Exercise: at which biaxial strain in the (0001) plane does the volume per atom of TaNbN2 (P-6m2) reach 10.4 Å³, within 0.1 Å³? Calculations with PBEsol in VASP answer this. Only the settings -3.6, -2.4, -1.2 and 0 % can be used for runs.

Run 1, at 0 %, gives 10.7 Å³. So far the result is too high, and stretching a crystal usually gives it more volume. This points to −1.2 %, which gives 10.4 Å³. The result meets the target 10.4 Å³ within the tolerance, so no further run is needed.